### Screening of sheets that contain molybdenum for a target energy above the bulk

One of 13 sheets that contain molybdenum is to be identified whose energy above the bulk comes to 0.376 J/m², within 0.009 J/m². The candidates are calculated in turn with rev-vdW-DF2 in VASP.

Values of the layer spacing are available for every candidate from prior calculations. They are given in the table.

| candidate | form | layer spacing (Å) |
|---|---|---|
| TaMoS4 | 2 layers | 6.0833 |
| ReWMo2S8 | 2 layers | 6.1531 |
| TaMoSe2S2 | 3 layers | 6.2740 |
| WMoTeSe3 | 2 layers | 6.5489 |
| WMoTe2Se2 | 3 layers | 6.9790 |
| ReMo2Se3S3 | 2 layers | 6.3318 |
| TaWMo2S8 | 2 layers | 6.0397 |
| TaMoSe4 | 2 layers | 6.3739 |
| MoBr2O2 | 2 layers | 7.5689 |
| WMo2Se6 | 2 layers | 6.5174 |
| Hg2MoO4 | 2 layers | 5.9325 |
| TaMoO4 | 2 layers | 4.9549 |
| WMoBr4O4 | 2 layers | 8.4785 |

Earlier results for sheets that contain molybdenum show that those with a larger layer spacing mostly have a lower energy above the bulk. This guides the choice of the next candidate.

The search begins with WMoTe2Se2. Its energy above the bulk is 0.338 J/m². Being below the target, the result points to a crystal with a smaller layer spacing. For WMoTeSe3, with 6.5489 Å, the calculation gives 0.375 J/m². The crystal sought has thereby been found, after two runs in total.